The question is at which shear strain between [001] and [110] the minimum direct gap of Li3Sb (Fm-3m) reaches 2.243 eV, within 0.010 eV, and LDA (VWN) calculations in FLEUR are used to find it. The geometries used here come from an earlier relaxation with r2SCAN. Keep in mind that the available settings are limited to 0, +1.8, +3.6 and +5.4 %.

The first run, at 0 %, gives 2.286 eV. The first run used the setting at the very end of the range, and its result was too high, so the search continued with the settings on the only side left, beginning with +1.8 %. It gave 2.213 eV. The target of 2.243 eV lies between the results for 0 % and +1.8 %, which are neighbouring settings, but neither result is within the tolerance. The closest is +1.8 % at 2.213 eV, and a straight line between the two results would reach the target at about +1.1 %.